# Finding the biaxial strain in the (001) plane that gives LaAlO3 (cubic perovskite) the minimum direct gap we want

The question here is at which biaxial strain in the (001) plane the minimum direct gap of LaAlO3 (cubic perovskite) reaches 3.547 eV, within 0.020 eV. We'll answer it with PBE calculations in FLEUR. The atomic positions and cells were relaxed with PBEsol first. We can only run it at -2.25, -1.5, -0.75 and 0 %, so those are the settings to pick from.

Our first run is at 0 %, and it comes out at 3.649 eV. Here the first run already used the outermost setting and landed too high. With only one side left to try, we take -1.5 %, and the result is 3.446 eV. The linear estimate from the last two runs puts the target at about -0.75 %. At -0.75 %, the nearest option, we get 3.548 eV. This is close enough to 3.547 eV, within the tolerance, so the search is done after three runs.